The task here is to find the shear strain between [1-100] and [11-20] at which the minimum direct gap of GaN (wurtzite) comes to 2.28 eV, within 0.01 eV. We answer it by calculation with r2SCAN in the unnamed code. We are restricted to the settings 0, +2.25, +4.5 and +6.75 %, since these are the only ones for which calculations can be run.

A first calculation at 0 % yields 2.35 eV. The first run used a setting at one end of the available range, and its value came out too high. Only the settings on one side of it therefore remain, and the next is +2.25 %, which gives 2.28 eV. That is within the tolerance. The answer is +2.25 %, with a value of 2.28 eV, found after two runs.